**A search over crystals of space group C2/m for a chosen formation energy**

Our goal is a crystal with a formation energy of -0.93 eV/atom, within 0.07 eV/atom, among 11 crystals of space group C2/m. With PBEsol in VASP, we calculate one candidate at a time until we find one. To guide the choice, the table below lists the mean atomic mass of each candidate, which is already known.

```
candidate   mean atomic mass (u)
Li2VNiS4                   31.47
Ag2SbPS4                   62.09
Ti5Te2Se2                  72.50
ZrTaCo4Si4                 62.02
ZnBeO2                     26.60
Mg4Te2SeS                  57.93
HfRuSn2O6                  61.30
Co2NiSn2S2                 68.30
SbTeSe                    109.44
La2Ta2O9                   60.29
BaMg2SbAs                  76.52
```

Earlier results for crystals of space group C2/m show that those with a higher mean atomic mass mostly have a higher formation energy, and we use this to guide the choice of candidates. We begin the search with ZnBeO2, obtaining a formation energy of -1.82 eV/atom. The result lies below the target. Following the rule of thumb, we pick a crystal whose mean atomic mass is higher, namely La2Ta2O9 (60.29 u), and obtain -2.92 eV/atom. Contrary to the rule of thumb, La2Ta2O9 takes us further from the target. Clearly the mean atomic mass does not decide everything, and the search goes on. Because the value is below the target, we look for a higher mean atomic mass and take SbTeSe (109.44 u). Its result is -0.12 eV/atom. Since we are above the target, the next candidate should have a lower mean atomic mass. We choose BaMg2SbAs, whose mean atomic mass is 76.52 u, and get -0.85 eV/atom. A straight line through the last two results puts the target at a mean atomic mass of about 72.91 u. Nearest remaining: Ti5Te2Se2 (72.50 u), which gives -0.95 eV/atom. This is the crystal we wanted, found after five runs.